This search covers 13 crystals of three elements. The target is an elastic constant C12 of 34.29 GPa, within 5.00 GPa, calculated with r2SCAN+SOC in the unnamed plane-wave code for one candidate at a time.

The volume per atom of every candidate is known from previous calculations and is tabulated as follows.

| candidate | volume per atom (Å³) |
|---|---|
| TaRuSb (half-Heusler) | 19.413 |
| VRuSb (half-Heusler) | 18.066 |
| Ga7Sb3As4 (R3) | 25.191 |
| Al4PN3 (P-43m) | 12.600 |
| Y2InPb5 (I4/mmm) | 27.927 |
| Ga7Sb3P4 (R3) | 23.536 |
| In4PN3 (P-43m) | 17.821 |
| PdMoSi2 (P4/mmm) | 13.903 |
| NbRuSb (half-Heusler) | 19.495 |
| Sr3BiN (Pm-3m) | 28.484 |
| Sr3BiAs (Pm-3m) | 40.247 |
| Cs2SnBr6 (Fm-3m) | 36.822 |
| Cs2SnCl6 (Fm-3m) | 31.988 |

Within crystals of three elements, earlier data show that crystals with a larger volume per atom mostly have a lower elastic constant C12. This is used to direct the search. The first candidate is In4PN3, whose elastic constant C12 comes out as 95.16 GPa. Since the result is too high, Ga7Sb3As4 is chosen next for its larger volume per atom of 25.191 Å³. The result is 36.19 GPa. With the target at 34.29 GPa, this result is close enough, and the search concludes with this crystal.